Screening crystals with the rock-salt structure for a required density of states near the Fermi level

Using LDA in PySCF, we calculate the density of states near the Fermi level of 8 crystals with the rock-salt structure one by one until we find a value within 0.300 states/eV per atom of 2.755 states/eV per atom. Before these calculations, all structures had been relaxed with PBEsol.

We already have the mean atomic mass for all candidates, as listed here.

```
candidate  mean atomic mass (u)
SiC                          20
InTe                        121
HoSb                        143
HoBi                        187
TbSe                        119
HoAs                        120
PdSe                         93
BP                           21
```

We rely on a trend seen earlier for crystals with the rock-salt structure: where the mean atomic mass is higher, the density of states near the Fermi level is mostly higher as well. This helps decide which candidate comes next.

The first candidate is PdSe, and its density of states near the Fermi level comes out at 0.564 states/eV per atom. That is below the target, so the next candidate should have a higher mean atomic mass: HoAs, whose mean atomic mass is 120 u. It gives 7.104 states/eV per atom. According to a straight line through the two most recent results, the target corresponds to a mean atomic mass of about 102 u. The candidate closest to this value is TbSe, with 119 u, and it produces 2.877 states/eV per atom. Target met: TbSe gives 2.877 states/eV per atom.